At which strain along [0001] under uniaxial stress does the uniaxial stress of ZnCoO3 (R-3) come to -0.774 GPa, within 0.200 GPa? Calculations with MACE-MPA-0, performed in MACE 0.3.16, are used to answer this. Calculations are available only at the following settings: -1, -0.5, +0.5 and +1 %.

The search begins at +1 %, which gives 1.680 GPa. With the result too high, the next setting is chosen on the side indicated by physics: more stretching needs more tensile stress. The run at -0.5 % returns -0.838 GPa.

This meets the tolerance, and the search is complete after two runs. For reference, interpolation between the runs gives about -0.462 % as the setting for exactly -0.774 GPa.